In this example we ask at which pressure the lattice parameter a of Ge2SiN4 (Cc) reaches 6.6781 Å, within 0.0070 Å. We answer the question with calculations using PET-MAD-S 1.6 in UPET. The calculations can be carried out only at the following settings: 0, 4, 8 and 16 GPa.

We begin at 0 GPa and obtain 6.7125 Å.
The value so far is too high. We know that pressure usually shortens the lattice parameters, so the next setting to try is 8 GPa. It gives 6.6380 Å.
The last two runs define a straight line, which crosses the target at approximately 3.7 GPa. At the nearest available setting, 4 GPa, we obtain 6.6742 Å.
Since this value is close enough to the target of 6.6781 Å, the search is complete. It took three runs.